# A search of crystals that contain indium for a given band gap

Which of 13 crystals that contain indium reaches a band gap of 0.308 eV, within 0.060 eV? Candidates are calculated one after another with SCAN in VASP. Geometries come from an earlier relaxation with r2SCAN. The candidates, with their known mean atomic mass:

| candidate | structure | mean atomic mass (u) |
|---|---|---|
| In3Pd8Sn | P-6m2 | 110 |
| Y3InPN3 | P4/mmm | 57 |
| InS | I4/mcm | 73 |
| Al3InAs4 | Amm2 | 62 |
| Y6ScInN8 | P2/m | 50 |
| AlGa2In3As6 | Cm | 80 |
| InCu3PdBi | P-6m2 | 103 |
| In2O3 | Ia-3 | 56 |
| GaIn2Te3 | C2/m | 114 |
| In2TeS | Ima2 | 97 |
| InBN2 | R3m | 38 |
| AlGa5In2As8 | Cm | 75 |
| AlIn3SbP3 | Pmm2 | 73 |

Earlier results for crystals that contain indium mostly pair a higher mean atomic mass with a smaller band gap. The next candidate is chosen on that basis. First run: Y6ScInN8, giving 0.905 eV. The result is above target. Next is InS, with a higher mean atomic mass of 73 u, giving 0.461 eV. A straight line through the last two results puts the target at a mean atomic mass of about 81 u. Closest among those left is AlGa2In3As6 (80 u), which gives 0.267 eV. This is close enough to 0.308 eV. The crystal sought has been found after three runs.